### Mean nearest-neighbour distance of Zr4HfCN4 (Imm2) as a function of shear strain between [100] and [001]

The aim is the shear strain between [100] and [001] giving Zr4HfCN4 (Imm2) a mean nearest-neighbour distance of 2.2459 Å, within 0.0010 Å, found by PET-OMAD-S calculations in UPET 0.3.1. The computed data cover only the settings 0, +0.75, +1.5 and +2.25 %.

Run one, at 0 %, gives 2.2597 Å. The next run uses +0.75 % and gives 2.2529 Å. It lies on the only remaining side, because the first run, at an extreme setting, was too high.

By a straight line through the two latest runs, the target lies at about +1.52 %, so +1.5 % is next, giving 2.2453 Å. The target of 2.2459 Å is thus met within the tolerance.